An elastic constant C44 of 55.7 GPa, within 3.0 GPa, was sought among 14 crystals that contain oxygen by calculating one candidate at a time with MACE-MPA-0 in MACE 0.3.16. Values of the formation energy, obtained in earlier calculations, are available for all candidates and are listed below.

<table>
<tr><th>candidate</th><th>formation energy (eV/atom)</th></tr>
<tr><td>Ba2TaGaO6 (Fm-3m)</td><td>−2.86</td></tr>
<tr><td>Zn3SiO5 (P4/nmm)</td><td>−1.94</td></tr>
<tr><td>ZrSi2GeO8 (I-42m)</td><td>−2.42</td></tr>
<tr><td>NaLaO2 (I4_1/amd)</td><td>−2.83</td></tr>
<tr><td>Ca2HfGeO6 (Fm-3m)</td><td>−2.91</td></tr>
<tr><td>CuSnO3 (R3c)</td><td>−1.26</td></tr>
<tr><td>CuScO2 (R-3m)</td><td>−2.51</td></tr>
<tr><td>Mg3Hf4SnO12 (Im-3)</td><td>−3.11</td></tr>
<tr><td>GaInCu2O4 (P-3m1)</td><td>−1.33</td></tr>
<tr><td>MgAl3GaCdO8 (R3m)</td><td>−2.63</td></tr>
<tr><td>CaTi2SnO6 (P4/mmm)</td><td>−2.79</td></tr>
<tr><td>KLaNb2O6 (P4/mmm)</td><td>−2.82</td></tr>
<tr><td>BaEu3O4 (Pm-3m)</td><td>−2.76</td></tr>
<tr><td>Ba2TiPbO6 (Fm-3m)</td><td>−2.52</td></tr>
</table>

In the search, use was made of the tendency, seen in earlier results for crystals that contain oxygen, of a higher formation energy to go mostly with a lower elastic constant C44.

For Ba2TaGaO6, the first candidate, the calculation gave 103.4 GPa. As the value exceeded the target, Zn3SiO5, whose formation energy is higher at −1.94 eV/atom, was calculated next and gave 55.4 GPa. The search was accordingly concluded, this crystal being the one that was looked for.